## Searching crystals that contain silicon for a chosen shear modulus

Here are 10 crystals that contain silicon. We want one whose shear modulus comes to 68.0 GPa, within 3.0 GPa. Candidates are calculated one after another with MACE-MPA-0 in MACE 0.3.16.

Each candidate's formation energy is already known from past calculations. The table gathers them in one place.

```
candidate           formation energy (eV/atom)
TiNbSiC (R3m)                            -0.65
Mo6SiAs (Pm-3)                           -0.16
ZrHfTi2Si8 (Cm)                          -0.58
SiSn3O8 (Immm)                           -1.98
Si5GeSn2C2 (Cm)                           0.27
Si3Sn (Fmm2)                              0.19
Si2Sn3 (R3m)                              0.14
NdMn6Si3Ge3 (P3m1)                       -0.35
NiPtSiGe (P2_1/m)                        -0.49
YTaSiGeO8 (I-4m2)                        -2.81
```

For crystals that contain silicon, the formation energy and the shear modulus tend to move in opposite directions. Earlier results show that a higher formation energy mostly means a lower shear modulus. The search follows that hint.

Starting with Si3Sn, we get 20.1 GPa. The result is too low. The next pick is SiSn3O8, with a lower formation energy of -1.98 eV/atom. It returns 90.5 GPa. That is too high, so the next candidate should have a higher formation energy. The choice is TiNbSiC, whose formation energy is -0.65 eV/atom. It gives 67.5 GPa. That result is close enough to the target of 68.0 GPa. The search ends with this crystal.